Our aim is a crystal with a net spin moment per atom of 0.832 μB, within 0.040 μB, among 10 crystals of four elements. We calculate candidates one after the other with PBEsol in VASP. For each candidate, the mean nearest-neighbour distance is already known from earlier calculations:

```
candidate   structure  mean nearest-neighbour distance (Å)
ZnCr4SnC2       P-6m2                               2.1486
MnFePd3Pt3       Amm2                               2.7074
EuNiAgP2        I-4m2                               2.4883
V2NiPdSi2         R3m                               2.3614
Li2TiNiS4        P2/m                               2.3689
MnAlInNi       P4/mmm                               2.5849
HfRu2Pb3O9       Cmmm                               2.1240
Ba3Fe2TeO5     P4/mmm                               2.3129
MnNiSbI          P3m1                               2.6294
LaCrAsO        P4/nmm                               2.3882
```

Among crystals of four elements, a larger mean nearest-neighbour distance mostly goes with a larger net spin moment per atom, according to earlier results. The search uses this to pick candidates.

First we calculate LaCrAsO and obtain 0.571 μB. We are below the target and move to a larger mean nearest-neighbour distance: MnAlInNi, at 2.5849 Å, yields 0.581 μB. Too low. We therefore turn to MnFePd3Pt3, whose mean nearest-neighbour distance is larger at 2.7074 Å, and obtain 1.082 μB. A linear estimate from the last two results suggests a mean nearest-neighbour distance of roughly 2.6463 Å. The closest remaining candidate is MnNiSbI, with 2.6294 Å, whose calculation yielded 0.806 μB. This crystal meets the criterion, and the search closes.